**Selection of a crystal from crystals of space group P4/nmm that contain sulfur by its elastic constant C13**

Which of 8 crystals of space group P4/nmm that contain sulfur has an elastic constant C13 of 45.8 GPa, within 3.0 GPa? The elastic constant C13 is calculated for one candidate at a time, with MACE-MPA-0 in MACE. For each candidate, the formation energy had already been calculated. These values are collected in the table below.

| candidate | formation energy (eV/atom) |
|---|---|
| ZrSiS | -1.22 |
| GdSeS | -1.71 |
| LiNdSO | -2.47 |
| LaFePS | -1.10 |
| LiGdSO | -2.47 |
| LaCoPS | -1.13 |
| NaLaSO | -2.36 |
| LaCuPS | -1.07 |

The choice was guided by earlier results for crystals of space group P4/nmm that contain sulfur, in which the elastic constant C13 is mostly higher where the formation energy is higher.

1. The calculation for the first candidate, LiGdSO, yields 38.7 GPa.
2. With the result too low, NaLaSO is taken next, as its formation energy of -2.36 eV/atom is higher. It gives 36.8 GPa.
3. Against expectation, NaLaSO gives a value further from the target. The formation energy thus does not account for everything, and further candidates are calculated. A crystal with a higher formation energy is required, as the last value is too low. GdSeS, whose formation energy is -1.71 eV/atom, yields 44.6 GPa.

The target of 45.8 GPa is matched within the tolerance by this crystal, and the search was closed after three runs.